We search for the biaxial strain in the (110) plane that brings the in-plane stress of GeSn (I-4m2) to 1.070 GPa within 0.100 GPa, using PBE in VASP 6.6.1. The available runs cover -1, -0.5, +0.5 and +1 % and no settings in between.

A first calculation at -1 % returns -1.238 GPa.
The current result is too low, and more stretching needs more tensile stress. The search therefore tries +0.5 % next and obtains 0.546 GPa.
The linear estimate from the last two runs puts the target near +0.94 %. We run the closest setting, +1 %, and get 1.022 GPa.
This is close enough to 1.070 GPa to meet the tolerance, so no further runs follow.